### Searching crystals of three elements for a target electronic permittivity

We are looking for a crystal among 9 crystals of three elements whose electronic permittivity is 3.1, give or take 0.2. Each candidate is calculated separately with LDA in VASP. Structure relaxation was done beforehand, using PBE.

For each candidate, the minimum direct gap is known from previous calculations:

| candidate | structure | minimum direct gap (eV) |
|---|---|---|
| Ba3CaF8 | Pm-3m | 5.8 |
| MgBe3O4 | P3m1 | 4.6 |
| MgSiO3 | R3c | 5.0 |
| ScAlN2 | P3m1 | 3.1 |
| ScAlP2 | P3m1 | 1.7 |
| Mg4Te3Se | P3m1 | 1.8 |
| Ba3CaBr8 | Pm-3m | 3.6 |
| CaClF | P4/nmm | 5.4 |
| Al2AsP | R3m | 2.0 |

Earlier results for crystals of three elements show that those with a larger minimum direct gap mostly have a lower electronic permittivity. We use this to guide the choice.

For Ba3CaF8, the first crystal we try, the result is 2.4. We are below the target. The next crystal, MgSiO3, has a smaller minimum direct gap (5.0 eV) and gives 3.4. Fitting a straight line to the last two results gives a minimum direct gap of about 5.2 eV. The best match left is CaClF (5.4 eV), which comes out at 3.1. This is the crystal we were looking for, so the search stops here.